Here is the search for an effective hole mass of 0.264 mₑ, within 0.010 mₑ, among 14 crystals that contain arsenic. Each candidate was calculated in turn with LDA in CP2K.

The table below collects the minimum direct gap of the candidates from earlier calculations.

```
candidate,minimum direct gap (eV)
AlGa5As6 (Pm),0.630
Al5InAs6 (C222),1.534
Al5As2P3 (I-4m2),1.540
AlAs (zinc blende),2.097
Ga4AsP3 (I-42m),1.360
Al2SbAs (P-4m2),0.808
Al2AsP (P3m1),1.938
B5As2P3 (R3m),2.668
B3Sb2As (Imm2),1.325
Ga4Sb2AsP (I-4),0.523
Ga6AsP5 (C222),1.376
Al3AsP2 (Imm2),1.509
Al4As3P (Amm2),1.407
Al2Ga4As3P3 (P-4m2),1.267
```

Earlier results for crystals that contain arsenic show that those with a larger minimum direct gap mostly have a larger effective hole mass as well, so I used that to guide the choice.

Starting with B3Sb2As, I got an effective hole mass of 0.233 mₑ. To bring the value up, I chose Al5As2P3, with a larger minimum direct gap of 1.540 eV, and it gave 0.299 mₑ. The last two results, joined by a straight line, point to a minimum direct gap of about 1.426 eV. Among those left, Al4As3P is closest with 1.407 eV. Its result was 0.260 mₑ. That matches the target of 0.264 mₑ, so the search among the crystals ended here after three runs.